We seek the pressure at which Ag (fcc) has a density of 11.258 g/cm³, within 0.030 g/cm³. The calculations use PBEsol in GPAW. The search is limited to the settings 0, 3, 6 and 9 GPa.

The search begins at 0 GPa. This gives 10.767 g/cm³.

The value so far is too low. We know that pressure raises the density. The next setting is therefore 3 GPa. It gives 11.021 g/cm³.

A linear estimate puts the target at about 5.8 GPa. The closest setting we can use is 6 GPa. This yields 11.251 g/cm³.

This is within the tolerance. The search ends.